The search covers 15 crystals of space group P2/m and looks for a maximum zone-centre phonon frequency without LO shift of 766 cm⁻¹ within 20 cm⁻¹. Each candidate is calculated in turn with SevenNet-0 in SevenNet 0.13.0.

The mean nearest-neighbour distance of every candidate is known from earlier calculations and is listed below.

| candidate | mean nearest-neighbour distance (Å) |
|---|---|
| Li2VInO4 | 2.140 |
| Cu2AgPt | 2.684 |
| MnCu5 | 2.561 |
| Co3Ni4Cu | 2.473 |
| HfNb2VN4 | 2.166 |
| Ca3CdCu2O6 | 2.078 |
| Nb4Co7Cu | 2.500 |
| Hf2GeSnO8 | 2.011 |
| Ca3Cu2HgO6 | 2.080 |
| Sn4Pb2Te3Se3 | 3.092 |
| TiTa7 | 2.845 |
| EuScMn4P4 | 2.369 |
| CrMoSe2C2 | 2.118 |
| CrMo3N4 | 2.121 |
| TiNb7 | 2.824 |

Within crystals of space group P2/m, candidates with a larger mean nearest-neighbour distance have mostly shown a lower maximum zone-centre phonon frequency without LO shift in earlier results, which directs the selection. The first candidate is HfNb2VN4, with a maximum zone-centre phonon frequency without LO shift of 537 cm⁻¹. Next, with a smaller mean nearest-neighbour distance: Ca3CdCu2O6 (2.078 Å), giving 757 cm⁻¹. The search stops here, since this crystal matches 766 cm⁻¹.